### Search over share of Ni replaced by Cu for a target mean nearest-neighbour distance in Ni (fcc)

Goal: find the share of Ni replaced by Cu at which the mean nearest-neighbour distance of Ni (fcc) reaches 2.531 Å, within 0.004 Å. Calculations with PET-OMat-S in UPET are used to answer this. We can run at 0, 25, 50, 75 and 100 %, with nothing in between.

At 50 %, the first calculation returns 2.506 Å. Below target so far. To find out which way to go, the next run is at 0 % and gives 2.478 Å. A straight line through the last two runs reaches the target near 95 %. The nearest available setting is 100 %, which gives 2.554 Å. Drawing a straight line through the two latest results puts the target at about 70 %, so 75 % is used as the nearest available setting. Result: 2.532 Å. This meets the tolerance. Search finished.